# Finding the biaxial strain in the (100) plane that gives TaNbP2 (Imm2) a chosen maximum zone-centre phonon frequency without LO shift

We want to find the biaxial strain in the (100) plane at which TaNbP2 (Imm2) has a maximum zone-centre phonon frequency without LO shift of 382.87 cm⁻¹, with a tolerance of 1.00 cm⁻¹. To do this, we run PBEsol calculations in VASP 6.6.1 at several settings. The calculations can only be run at the following settings: 0, +1, +2 and +3 %.

Our first calculation is at 0 %. The result is 399.77 cm⁻¹. We started at the edge of the range of settings. That result was too high, which left only the settings on one side as candidates. Of these, +2 % came next, with a result of 386.25 cm⁻¹.

Since the last step helped but did not reach the target, we take +3 %, further along, and get 380.66 cm⁻¹. The search ends without a setting that meets the target. The target of 382.87 cm⁻¹ lies between the results for +2 % and +3 %, which are neighbouring settings, but neither result is within the tolerance. The closer of the two is +3 %, with 380.66 cm⁻¹. A straight line between the two results reaches the target at about +2.6 %.